The target is a mean nearest-neighbour distance of 1.894 Å for SiC (R3m), with a tolerance of 0.003 Å. We vary the biaxial strain in the (11-20) plane and calculate each setting with EDIP in LAMMPS. The choice is limited to -3, -1.5, 0, +1.5 and +3 %. Runs at other settings are not possible.

The search begins at 0 %, with a result of 1.889 Å. The result so far is too low, and stretching a crystal usually moves its atoms apart. On that basis the search continues with +1.5 %, which returns 1.896 Å. That is close enough to the target of 1.894 Å, and the search stops after two runs. An interpolation between the runs suggests that exactly 1.894 Å lies at about +1.07 %.